We look among 9 crystals of space group P2/m for one with a Young's modulus of 283.11 GPa, to within 20.00 GPa. Each candidate is calculated separately with PBEsol in the unnamed plane-wave code. The table below lists the mean nearest-neighbour distance of each candidate, taken from earlier calculations.

\begin{tabular}{lr}
\hline
candidate & mean nearest-neighbour distance (Å) \\
\hline
Al4Co3Ni2Ru3 & 2.452 \\
Li2YSbTe4 & 2.997 \\
CaCuAuSn2 & 2.735 \\
TaSbO5 & 1.929 \\
WMo3N4 & 2.156 \\
HfTiMo2N4 & 2.158 \\
Pb2SeS & 2.981 \\
ZrTaTe2Se2 & 2.677 \\
ZrHfMo2N4 & 2.198 \\
\hline
\end{tabular}

For crystals of space group P2/m, previous results indicate that the Young's modulus mostly falls as the mean nearest-neighbour distance rises: a larger mean nearest-neighbour distance tends to mean a lower Young's modulus. The choice of candidate follows this trend.

1. The calculation for Li2YSbTe4, our first candidate, returns 53.17 GPa.
2. Too low. We move to a crystal with a smaller mean nearest-neighbour distance, namely ZrTaTe2Se2 (2.677 Å), which gives 54.87 GPa.
3. To bring the value up toward the target, we try a smaller mean nearest-neighbour distance. ZrHfMo2N4, at 2.198 Å, gives 499.22 GPa.
4. A straight line through the last two results suggests a mean nearest-neighbour distance near 2.431 Å. Al4Co3Ni2Ru3, at 2.452 Å, is the nearest remaining candidate and yields 281.50 GPa.

That meets the requirement, and this crystal is the one the search was after. The search took four runs.